The volume per atom of Ge3N4 (P6_3/m) was calculated with MACE at the MACE-MPA-0+D3(BJ) level for several values of the biaxial strain in the (0001) plane, until a value of 12.64 Å³ was reached within 0.03 Å³. The search is limited to the values 0, +1, +2 and +3 %, at which calculations can be performed.

The search was started at 0 %, where 12.47 Å³ was found. The value obtained so far was too low. Since stretching a crystal usually gives it more volume, the search moved to +2 %, which gave 12.82 Å³. A linear estimate based on the last two results places the target near +1.0 %. The closest available setting is +1 %, at which 12.64 Å³ was obtained. This result agrees with the target within the tolerance, so that no further runs were required.